Target for Ga2TeSe (P-3m1): a minimum direct gap of 0.726 eV, within 0.040 eV. I vary the biaxial strain in the (0001) plane and calculate each setting with GLLB-SC in GPAW 26.7.0. The geometries come from an earlier relaxation with PBE+D3(BJ). The settings available to me are -2, -1, 0, +1 and +2 %, and no others.

At +2 % the first run gives 0.537 eV. Result of the first run too low, and that run used the extreme setting at its end of the range. So I can only move one way. 0 % gives 0.960 eV. The linear estimate from the last two runs is about +1.1 %. Nearest setting available: +1 %. Result: 0.734 eV. Close enough to 0.726 eV. I stop the search after three runs.